## Matching a wanted work function across films with (110) faces

The task is to find, among 11 films with (110) faces, a crystal whose work function is 3.2 eV within 0.1 eV. Each candidate is calculated in turn with PBE, using VASP. From earlier calculations, the candidates have the following mean nearest-neighbour distances:

| candidate | crystal structure | film | mean nearest-neighbour distance (Å) |
|---|---|---|---|
| Al2CoPtRu2(110) | P4mm | 4.1 Å | 2.442 |
| NaIn(110) | CsCl type | 8.0 Å | 3.223 |
| TiSiGe(110) | F222 | 4.3 Å | 2.518 |
| MnFeNi2(110) | Pmmm | 6.3 Å | 2.453 |
| TiAlCoNi(110) | P4mm | 6.3 Å | 2.457 |
| FeNiPt2(110) | P4/mmm | 7.7 Å | 2.617 |
| MgPb(110) | P4/mmm | 7.8 Å | 3.219 |
| FeNi2(110) | I4/mmm | 8.9 Å | 2.471 |
| MgInPd2(110) | – | 9 Å, In at the surface | 2.731 |
| TaCoSb(110) | half-Heusler | 4.2 Å | 2.425 |
| ScGa(110) | CsCl type | 9.5 Å | 2.901 |

The choice of candidate rests on a trend from earlier results for films with (110) faces. Those with a larger mean nearest-neighbour distance mostly show a smaller work function.

The first candidate is TiAlCoNi(110), with a work function of 4.4 eV.

The result is too high. With a larger mean nearest-neighbour distance of 3.219 Å, MgPb(110) is next and gives 3.9 eV.

Too high, so we move to a larger mean nearest-neighbour distance. For NaIn(110), with 3.223 Å, the result is 3.2 eV.

This is the crystal sought. It was found after three runs.